## Adjusting the biaxial strain in the (001) plane to bring HfSiSn2O8 (Pmmm) to a target band gap

At what biaxial strain in the (001) plane does the band gap of HfSiSn2O8 (Pmmm) reach 2.14 eV, within 0.03 eV? To be settled by rSCAN calculations in VASP. These calculations use geometries relaxed earlier with r2SCAN. Possible settings for the runs: -2, -1, 0, +1 and +2 % only.

At 0 % the result is 2.29 eV. Since the value is too high and one run cannot show the trend, a run at -1 % follows. It gives 2.44 eV.

A straight line through the last two runs reaches the target at about +1.0 %. Nearest available setting is +1 %, which gives 2.13 eV. That meets the target of 2.14 eV within tolerance. No further runs needed.